Search over biaxial strain in the (001) plane for a given effective hole mass of ZrTiO4 (Cmmm)

This search varies the biaxial strain in the (001) plane for ZrTiO4 (Cmmm). The target effective hole mass is 2.19 mₑ, within 0.01 mₑ. Each run is a calculation with PBEsol in GPAW 26.7.0. Runs are possible only at -0.5, 0, +0.5 and +1 %.

At -0.5 %, the first run gives 1.93 mₑ. The value from the first run is too low. That run used an extreme setting, so only one direction is left. We take 0 % next. The result is 1.99 mₑ.

The last step went the right way, but not far enough. The next run is at +0.5 %. It gives 2.09 mₑ. Drawing a straight line through the last two results points to about +1.00 %. The next run is at +1 %, the nearest possible. It gives 2.19 mₑ. This is close enough. The search stops.